The density of Co3PtSi2Ge2 (Pm) is to be brought to 9.73 g/cm³, within 0.03 g/cm³, by choosing the pressure. Calculations use PET-MAD-S 1.6 in UPET 0.3.1. Only the settings 0, 3, 6 and 12 GPa are available for calculation.

At 0 GPa, the first run yields 9.12 g/cm³.

The search has so far given a value that is too low. We used the fact that pressure raises the density to choose the next setting. That setting is 3 GPa. The result is 9.29 g/cm³.

From a straight line through the last two results, the target lies at about 10.8 GPa. The next run is at 12 GPa and gives 9.72 g/cm³.

The deviation from 9.73 g/cm³ is within the tolerance. In total, the search took three runs.